# Share of Al replaced by B needed to reach a target volume per atom in AlAs (zinc blende)

We look for the share of Al replaced by B at which the volume per atom of AlAs (zinc blende) equals 18.091 Å³, allowing a tolerance of 0.500 Å³. The answer comes from calculations with PET-OMAD-S in UPET. The data set covers the settings 0, 25, 50, 75 and 100 % and no others.

At 25 %, the starting point, the result is 20.400 Å³. This is too high, and with only one run it is not yet clear which way to go. A second run is therefore made at 0 %, giving 22.900 Å³.

A linear estimate from the last two results puts the target near 48 %. We run the closest available setting, 50 %, and obtain 18.041 Å³. This is close enough to 18.091 Å³ to stop, after three runs in total.